I had 14 crystals that contain oxygen and wanted one with a formation energy of −1.74 eV/atom, give or take 0.07 eV/atom. Using PBE+D3(BJ) in SIESTA, I calculated the formation energy for one candidate after another. For each candidate, the volume per atom is known from earlier calculations. Here are the values.

```
candidate           volume per atom (Å³)
NaSr2ClO6 (Fm-3m)                   11.8
Mg2SiH2O5 (Imm2)                    11.6
MgZnO2 (R3m)                        12.1
CsAgO (I4/mmm)                      27.1
CsRbAs2O4 (Pmc2_1)                  20.9
Mg3HgO4 (Cmmm)                      10.9
MgZn6O7 (Imm2)                      12.1
CaO (rock salt)                     13.8
MgZnO2 (P3m1)                       12.1
Mg2SnH2O5 (Imm2)                    14.1
MgZn2SnO4 (C2/m)                    11.8
SiP2O7 (P6_3/m)                     11.6
LaAlO3 (R-3c)                       11.0
MgZn3O4 (Cm)                        12.1
```

Earlier results for crystals that contain oxygen show that those with a larger volume per atom mostly have a higher formation energy, and I used this to guide my choice.

I began with CsAgO and got −0.87 eV/atom.

The result is above the target, so I picked CsRbAs2O4, whose volume per atom is smaller at 20.9 Å³. It gives −1.52 eV/atom.

That is too high, so next comes a crystal with a smaller volume per atom: Mg2SnH2O5, with 14.1 Å³. It gives −1.75 eV/atom.

This crystal fits the target of −1.74 eV/atom, and I stopped there after three runs.